Calculations with PBE in GPAW, one candidate at a time, are to find which of 13 films that contain germanium has a work function of 4.45 eV within 0.02 eV. The following table gives, for each candidate, the mean nearest-neighbour distance obtained in earlier calculations.

| candidate | crystal structure | film | mean nearest-neighbour distance (Å) |
|---|---|---|---|
| AlGeAsSe(110) | P4/mmm | 5.5 Å | 2.57 |
| NiIrRu2Ge2(001) | P-4m2 | 18.7 Å | 2.50 |
| Si2GeC(010) | Cm | 5.2 Å | 2.01 |
| NiGe(001) | Pnma | 5.8 Å | 2.35 |
| PtGe2(010) | Pnnm | 9.4 Å | 2.50 |
| GePb(110) | zinc blende | 13.7 Å | 2.78 |
| CoNiSiGe(010) | Pmc2_1 | 17.7 Å | 2.30 |
| W2SiGe3(010) | Amm2 | 9.4 Å | 2.57 |
| LiGe(110) | I4_1/a | 3.5 Å | 2.62 |
| TiGe2(010) | Fddd | 8.7 Å | 2.61 |
| CoPtGe2(100) | Pmn2_1 | 7.2 Å | 2.38 |
| Pd3SiGe2(001) | – | 10 Å, Si at the surface | 2.49 |
| ScTaGe4(110) | F222 | 4.5 Å | 2.58 |

The choice is guided by earlier results for films that contain germanium, in which the work function is mostly smaller where the mean nearest-neighbour distance is larger.

The first candidate is TiGe2(010), with a work function of 4.39 eV.

Since the result is too low, ScTaGe4(110) is taken next, with its smaller mean nearest-neighbour distance of 2.58 Å. It gives 4.10 eV.

The rule of thumb fails for ScTaGe4(110), whose result moved away from the target, so more than the mean nearest-neighbour distance is at work. The search goes on. Since the result is too low, CoPtGe2(100) is taken next, with its smaller mean nearest-neighbour distance of 2.38 Å. It gives 4.61 eV.

A linear estimate from the last two results places the target near a mean nearest-neighbour distance of 2.44 Å. The closest remaining candidate is Pd3SiGe2(001) (2.49 Å), which gives 4.57 eV.

Too high. Moving to a larger mean nearest-neighbour distance, the next candidate is AlGeAsSe(110) (2.57 Å), which gives 4.46 eV.

The result meets the target of 4.45 eV within the tolerance, so this is the crystal sought.